The task is to find the biaxial strain in the (110) plane that brings the band gap of GaN (zinc blende) to 1.485 eV, within 0.040 eV. Each run is an AM05 calculation in Elk. These calculations use structures that were relaxed with r2SCAN. Only the settings -1.2, 0, +1.2 and +2.4 % are open to us.

First run: at 0 %, the result is 1.806 eV. This value is too high. One run does not show which way to go. So a second run is made at -1.2 %, and it gives 1.857 eV. Wrong direction. The run at +1.2 %, on the opposite side, yields 1.613 eV. Fitting a straight line to the last two runs gives about +2.5 %. So the next run is at +2.4 %. It gives 1.410 eV. Consider the neighbours +1.2 % and +2.4 %. One result lies below 1.485 eV, the other above. Both lie outside the tolerance. The closer of the two is +2.4 %, at 1.410 eV. Drawing a straight line between them gives about +2.0 % for the target.